Given 12 crystals of space group I-4, we look for one whose mean nearest-neighbour distance equals 2.385 Å within 0.030 Å, calculating candidates one by one with PET-OMat-S+D3(BJ) in UPET. Known values of the mean atomic mass for the candidates are as follows.

```json
[
  {"candidate": "Si5GeC4", "mean atomic mass (u)": 26},
  {"candidate": "TiSi5N8", "mean atomic mass (u)": 21},
  {"candidate": "LaPS4", "mean atomic mass (u)": 50},
  {"candidate": "ZnAl2Se4", "mean atomic mass (u)": 62},
  {"candidate": "ZrSi5N8", "mean atomic mass (u)": 25},
  {"candidate": "ZnAlGaSe4", "mean atomic mass (u)": 68},
  {"candidate": "HfSi5N8", "mean atomic mass (u)": 31},
  {"candidate": "Mg2ZnHgTe4", "mean atomic mass (u)": 103},
  {"candidate": "MgCdSn2As4", "mean atomic mass (u)": 84},
  {"candidate": "MgCdSi2P4", "mean atomic mass (u)": 40},
  {"candidate": "LiAgB2S4", "mean atomic mass (u)": 33},
  {"candidate": "MgZnSi2As4", "mean atomic mass (u)": 56}
]
```

For crystals of space group I-4, earlier results indicate that the mean nearest-neighbour distance is mostly larger where the mean atomic mass is higher. The choice of candidates follows this trend.

The first candidate is LaPS4. Its mean nearest-neighbour distance comes out as 2.213 Å. The result is below target, so a higher mean atomic mass is called for. ZnAl2Se4 has 62 u and comes out at 2.414 Å. This crystal is the one sought, and the search ends.